The thickness of a film with (111) faces is varied until the minimum direct gap of Mg2C (antifluorite) lies within 0.01 eV of 1.54 eV. The minimum direct gap is obtained with G0W0@r2SCAN in VASP. The structures were not relaxed with the method used here but with HSE06. Only the settings 9.4, 12.5, 15.7 and 18.8 Å are available for calculation.

The first run, at 18.8 Å, gives 1.75 eV. At the starting setting, which lies at one end of the range, the value came out too high. All remaining candidates lie on one side of this setting. Of these, 15.7 Å was run next. Its result is 1.71 eV. A larger step in the same direction is needed. The run at 9.4 Å gives 1.54 eV. The deviation from 1.54 eV is within the tolerance. In total, the search took three runs.